For Pt (fcc), the question was which share of Pt replaced by Au would bring the density to 18.9 g/cm³, within 0.1 g/cm³. Runs with PBEsol in GPAW were made to settle it. Only 0, 25, 50, 75 and 100 % were open to calculation, so the answer had to be chosen from among these values.

We began at 25 % and obtained 20.8 g/cm³. Too high, but one run alone did not reveal which way to move. A run at 50 % followed and gave 20.2 g/cm³. Moving the right way but not far enough, we took a further step to 75 %. It gave 19.5 g/cm³. From the last two runs, a linear estimate put the target at about 96 %. The nearest setting we could use was 100 %. It gave 18.9 g/cm³. This was within the tolerance of the target, and the search ended after four runs.